At which biaxial strain in the (100) plane does the band gap of MgTiGeO5 (Amm2) reach 2.24 eV, within 0.02 eV? Calculations with PBEsol in the unnamed plane-wave code answer this. The available settings are 0, +1.5, +3 and +4.5 %, and no other values can be run.

We start at 0 %. The result is 2.71 eV.

Next comes +1.5 %, which gives 2.57 eV. It is chosen because the first run, made at the extreme setting, gave a value that was too high, so only settings on the opposite side are left to try.

The linear estimate from the last two runs is about +5.0 %. The closest setting we can use is +4.5 %, and there the result is 2.25 eV.

The search is therefore complete after three runs, with the result within the tolerance.